Zn4TeSe2S (Pmm2): the lattice parameter b as a function of the pressure

For Zn4TeSe2S (Pmm2), the lattice parameter b is to be brought to 7.8955 Å, within 0.0060 Å, by varying the pressure. Calculations with LDA in GPAW 26.7.0 supply the values. Calculations are available only at 0, 1, 2 and 4 GPa.

The first run, at 4 GPa, gives 7.8055 Å. The current result is too low, and pressure usually shortens the lattice parameters. This points to 1 GPa as the next setting. The run there gives 7.8963 Å.

This meets the tolerance. The search is complete. By interpolation between the runs, the value of exactly 7.8955 Å falls at about 1.03 GPa.